**Exercise: finding a wanted density among crystals that contain hafnium**

The task is to find, among 11 crystals that contain hafnium, a crystal with a density of 17.80 g/cm³, within 0.30 g/cm³. The density is computed for one candidate after another, using WC in SIESTA. For all candidates, the mean atomic mass is known in advance. The values are as follows.

| candidate | structure | mean atomic mass (u) |
|---|---|---|
| Ba3HfTi2O9 | P-3m1 | 55 |
| HfSe2 | Pca2_1 | 112 |
| HfTi3Si2Ge2 | Pmm2 | 65 |
| HfRe2 | P6_3/mmc | 184 |
| Hf2ZnCdO6 | R3 | 63 |
| MgSc4HfIn2O12 | C2 | 40 |
| Zr2HfTiO8 | C222 | 45 |
| HfTi3S8 | Cmmm | 48 |
| Hf2TiN3 | Immm | 74 |
| Ba2HfTiO6 | Amm2 | 60 |
| ZrHf4O10 | C2/m | 64 |

Earlier results give us a guide for crystals that contain hafnium. The mean atomic mass and the density mostly rise together in them. So a higher mean atomic mass points to a higher density. The first candidate is MgSc4HfIn2O12. Its density comes out as 4.73 g/cm³. Too low. Next comes HfRe2, with a higher mean atomic mass of 184 u. It yields 17.94 g/cm³. That is close enough to 17.80 g/cm³. This crystal is our answer.